### Adjustment of strain along [010] under uniaxial stress to reach the required band gap of CdSiGeSnO7 (P1)

At which strain along [010] under uniaxial stress does the band gap of CdSiGeSnO7 (P1) come to 2.290 eV, within 0.007 eV? BLYP calculations in SIESTA were used to find out. The geometries used were taken from prior relaxations with r2SCAN. No runs could be made outside the settings -2.4, -1.2, 0, +1.2 and +2.4 %.

A first calculation at -1.2 % returned 2.358 eV.

Too high. A further run at 0 % was made to establish the direction and returned 2.328 eV.

A straight line through the last two runs reached the target at about +1.5 %. The nearest available setting was +1.2 %, which gave 2.293 eV.

This was within the tolerance, and the search ended after three runs.

The runs described above are listed below in the order in which they were carried out.

<table>
<tr><th>strain (%)</th><th>band gap (eV)</th></tr>
<tr><td>-1.2</td><td>2.358</td></tr>
<tr><td>0</td><td>2.328</td></tr>
<tr><td>1.2</td><td>2.293</td></tr>
</table>